We look for the pressure that brings the static permittivity of ZnS (zinc blende) to 9.0. A deviation of 0.1 is allowed. The method is PBE, in VASP 6.6.1. Runs are possible only at 0, 2, 4 and 6 GPa.

We begin at 4 GPa and get 8.7.

The value is below the target. The direction is not yet known. A second run at 2 GPa gives 9.0. That is close enough. The search took two runs.